**Protocol: setting the band gap of Ti3SiO8 (P2/m) through the biaxial strain in the (001) plane**

We look for the biaxial strain in the (001) plane that brings the band gap of Ti3SiO8 (P2/m) to 1.524 eV within 0.010 eV, calculating with PBEsol in FLEUR. We can perform runs at -3.6, -2.4, -1.2 and 0 %, but at no other settings.

A first calculation at -2.4 % returns 1.615 eV. Since the result is too high and the direction of change is not yet known, a second setting, -3.6 %, is tested. It gives 1.729 eV.

A linear estimate from the last two points puts the target near -1.4 %, so the run is made at -1.2 %, the closest setting available, and gives 1.526 eV. The deviation from the target is now within the tolerance. The search therefore ends after three runs.